This search looks for the pressure that gives Cs2AuPtO6 (Fm-3m) a change in volume per atom of -17.14 %, within 0.50 %. All runs use PET-OMat-S in UPET. Runs can only be done at the following settings: 5, 10, 15 and 20 GPa.

The first result, at 10 GPa, is -11.20 %. The value is too high, but one run does not show the direction. We try 5 GPa next and get -6.86 %. A linear estimate from the last two runs gives about 16.8 GPa. The nearest setting we can use is 15 GPa, and it gives -14.54 %. A linear estimate based on the last two runs lands at about 18.4 GPa. The run at the nearest setting, 20 GPa, gives -17.13 %. The target of -17.14 % is met within the tolerance, and the search ends here.

Here are all the runs described above, in the order we did them:

| pressure (GPa) | change in volume (%) |
|---|---|
| 10 | -11.20 |
| 5 | -6.86 |
| 15 | -14.54 |
| 20 | -17.13 |